# Finding a suitable band gap among crystals that contain aluminium

Which of 16 crystals that contain aluminium has a band gap of 3.502 eV, to within 0.200 eV? We calculate the band gap for one candidate at a time, using MS2 in VASP. A separate method, PBEsol, was used to relax the crystal structures before these calculations were run. Before we start, here is the mean atomic mass of each candidate, which is known in advance.

```
candidate	structure	mean atomic mass (u)
Al6Fe	Cmcm	31.1
AlGa3As3P	Pm	61.5
Al4Pt3Ir	Pm	110.7
AlHO2	Pnma	15.0
AlB3PN3	Cm	16.6
AlCo	CsCl type	43.0
AlCoNiPt	Pmmm	84.9
Al6Ni	R-3m	31.5
Al4RuOs	C2/m	66.5
ScAlO3	R3c	24.0
AlGaO3	C2/m	28.9
Al2InN3	Cm	35.1
AlAs	zinc blende	51.0
Sc2AlGaO6	R3	28.3
ScAlGa2O6	R3	30.7
Al3GaB2N6	P1	21.4
```

Among crystals that contain aluminium, a higher mean atomic mass has mostly gone with a smaller band gap in earlier results, and this helps us decide what to try next.

First, Al2InN3: the calculation gives 1.773 eV. We are below the target, so we go to AlHO2, whose mean atomic mass is lower at 15.0 u. This gives 6.422 eV. The last two results define a straight line that reaches the target at a mean atomic mass of about 27.6 u. Sc2AlGaO6, with 28.3 u, is the closest of the remaining crystals, and it gives 4.883 eV. We are above the target, so we go to Al6Ni, whose mean atomic mass is higher at 31.5 u. This gives 0.000 eV. That falls short of the target, so we choose a candidate with a lower mean atomic mass, namely AlGaO3 at 28.9 u. The calculation gives 3.505 eV. The result is near enough to 3.502 eV, and this crystal is the one we wanted.